## Finding the strain along [111] under uniaxial stress that gives Ni (fcc) a chosen transverse strain

The target is a transverse strain of -0.31 % for Ni (fcc), within 0.03 %, and the variable to adjust is the strain along [111] under uniaxial stress. Each run was a calculation with TPSS in VASP. Because the available runs cover just -1.5, -0.75, +0.75 and +1.5 %, the question can only be answered to the resolution of these settings.

The first run, at -0.75 %, gives 0.17 %.

It is known that a crystal that is stretched in one direction usually shrinks across it. As the result up to this point was too high, this pointed towards +1.5 %, which gave -0.32 %. The result is within the tolerance of the target, so the search finished after two runs.